The task is to find, among 12 crystals that contain calcium, a crystal whose bulk modulus is 14.4 GPa. A deviation of 2.0 GPa is allowed. The calculations use PBE in Quantum ESPRESSO 7.5, one crystal after another. From earlier calculations, each candidate has a known formation energy. The table gives them.

```
candidate  structure  formation energy (eV/atom)
CaZrS3           R32                      −1.728
CaF2        fluorite                      −3.931
SrCa2SbN      P4/mmm                      −1.031
Ca2PbF6        P-3m1                      −3.397
CaTe       rock salt                      −1.659
Ca6SiCO2       Fm-3m                      −1.056
Ca2N            R-3m                      −0.767
Ca3SnO         Pm-3m                      −1.629
Ca3PbO         Pm-3m                      −1.560
CaMg3O4        Pm-3m                      −2.609
RbKCa2F6       Fm-3m                      −3.449
Sr3Ca5        I4/mmm                       0.018
```

To choose, we look at earlier results for crystals that contain calcium. There, a lower bulk modulus mostly goes with a higher formation energy. The first candidate is SrCa2SbN. Its bulk modulus comes out as 53.2 GPa. The value is above the target. The next candidate should have a higher formation energy. We take Sr3Ca5, whose formation energy is 0.018 eV/atom. The result is 14.5 GPa. This crystal meets the target of 14.4 GPa. We stop after two runs.